Finding the share of As replaced by Sb at which Ga5As3N2 (C2) reaches a target lattice parameter a

This section seeks the share of As replaced by Sb that brings the lattice parameter a of Ga5As3N2 (C2) to 11.57 Å, within 0.03 Å. The calculations are done with MACE-MPA-0 in MACE. Only the settings 0, 33.3, 66.7 and 100 % were available for the runs.

Starting at 33.3 %, the calculation gives 11.78 Å. This is too high, and a single run does not show which way to go, so a second run is made at 66.7 %. It gives 12.00 Å. Linear estimation from the last two runs gives about 1 %. Of the available settings, 0 % lies nearest, and it yields 11.59 Å. This is within the tolerance, so the search ends here.

In the table below, the runs described above appear in the order in which they were carried out.

```
share replaced (%)  a (Å)
33.3                11.78
66.7                12.00
0                   11.59
```